Which of the crystals of space group P422 has the wanted formation energy?

Among 12 crystals of space group P422, we look for one with a formation energy of −2.628 eV/atom, within 0.100 eV/atom. The formation energy is calculated with PBEsol using VASP 6.6.1, for one candidate after another.

Each candidate's mean nearest-neighbour distance has been calculated before, and the values are summarised below.

```
candidate	mean nearest-neighbour distance (Å)
ZrHfTi2O8	1.9169
Zn2Al8NiCu	2.5033
TiAl8CoCu2	2.5043
CoPdW8Si2	2.4987
ZrHfTa2S8	2.4189
ZrMoTe8	2.8387
LiAuRh2Pb8	2.9075
ZrHfGe2O8	1.8589
HfTi2GeO8	1.9178
CsK3Ag4F12	2.3208
Nb8Ni2SiSb	2.5525
In8Cu2AgAu	2.8207
```

Earlier results for crystals of space group P422 show that those with a larger mean nearest-neighbour distance mostly have a higher formation energy, and this guides the choice of candidates.

1. We begin with Zn2Al8NiCu. Its formation energy comes out as −0.157 eV/atom.
2. Too high. ZrHfGe2O8, with a smaller mean nearest-neighbour distance of 1.8589 Å, comes next. It yields −2.684 eV/atom.

Since the result lies within the tolerance of the target, this is the crystal we were searching for.